The task is to find the biaxial strain in the (001) plane at which the band gap of BaTi2PbO6 (Amm2) reaches 3.29 eV, within 0.01 eV. Calculations with HSE03 in VASP answer this. Before these calculations, all structures were relaxed with PBEsol. Calculations are available only at -1.5, -0.75, 0, +0.75 and +1.5 %.

The first run is at -1.5 %. It gives 3.21 eV. A value that is too low came from the first run. That run used a setting at the end of the range. The remaining candidates all lie on one side. -0.75 % comes next. The result is 3.24 eV. A linear estimate from the last two runs puts the target near +0.50 %. The closest setting that can be used is +0.75 %. The run there gives 3.29 eV. This value is close enough to the target. The search is complete.

All runs are collected in the following table. They appear in the order in which they were carried out.

\begin{tabular}{lr}
\hline
strain (\%) & band gap (eV) \\
\hline
-1.5 & 3.21 \\
-0.75 & 3.24 \\
0.75 & 3.29 \\
\hline
\end{tabular}